# Finding the strain along [001] under uniaxial stress at which TiWSi2 (Imm2) reaches a target volume per atom

At which strain along [001] under uniaxial stress does the volume per atom of TiWSi2 (Imm2) reach 14.69 Å³, within 0.01 Å³? Runs with PET-OMat-S in UPET answer this. The available settings are -1, -0.5, 0, +0.5 and +1 %. No other setting can be run.

Starting at -0.5 %, the result is 14.73 Å³.

It is known that stretching a crystal usually gives it more volume. Because the current value is too high, the next run used -1 % and obtained 14.69 Å³.

Since the result is within the tolerance, the search ends.